We look for a substitution energy of 5.140 eV, within 0.200 eV, among 15 indium-doped crystals. Each candidate is calculated in turn with PBE+D3(BJ) in VASP 6.6.1.

The table below collects the change in volume per atom for every candidate, as found in earlier calculations.

| candidate | crystal structure | defect | change in volume (%) |
|---|---|---|---|
| NbWSe2S2 | P3m1 | In-doped, cell of 24 atoms | 2.2 |
| TaMoS4 | P-6m2 | In-doped, cell of 24 atoms | 3.9 |
| TaWSe4 | P-6m2 | In-doped, cell of 24 atoms | 3.6 |
| SnO | P4/nmm | In-doped, cell of 32 atoms | -1.1 |
| TiMoSeS3 | P3m1 | In-doped, cell of 24 atoms | 2.5 |
| MgAl2SiO6 | P-3m1 | In-doped, cell of 40 atoms | 0.7 |
| ZrSnSe4 | P2/m | In-doped, cell of 24 atoms | -0.5 |
| W2Mo2Se3S5 | Cm | In-doped, cell of 24 atoms | 3.6 |
| Mo4TeSe3S4 | P3m1 | In-doped, cell of 36 atoms | 1.7 |
| Hf2SnTe6 | P-3m1 | In-doped, cell of 36 atoms | -0.3 |
| WMoS4 | R3m | In-doped, cell of 24 atoms | 3.1 |
| Al2PN | R3m | In-doped, cell of 28 atoms | 2.0 |
| SnS2 | CdI2 type | In-doped, cell of 27 atoms | -2.1 |
| SnSe2 | CdI2 type | In-doped, cell of 27 atoms | -1.3 |
| MoSeS | C2/m | In-doped, cell of 24 atoms | 3.4 |

The choice is guided by a trend seen earlier for indium-doped crystals. Those with a larger change in volume per atom mostly show a higher substitution energy. First calculated: In-doped MgAl2SiO6, giving 4.554 eV. That is below the target, so the next candidate has a larger change in volume per atom: In-doped Mo4TeSe3S4, at 1.7 %. It gives 3.558 eV. For In-doped Mo4TeSe3S4 the value went the wrong way. This shows that change in volume per atom is only a rough guide, and the search continues. Since the value lies below the target, we take In-doped MoSeS, whose change in volume per atom is larger at 3.4 %. Its result is 5.014 eV. So this crystal meets the target 5.140 eV, and no further candidates need to be checked.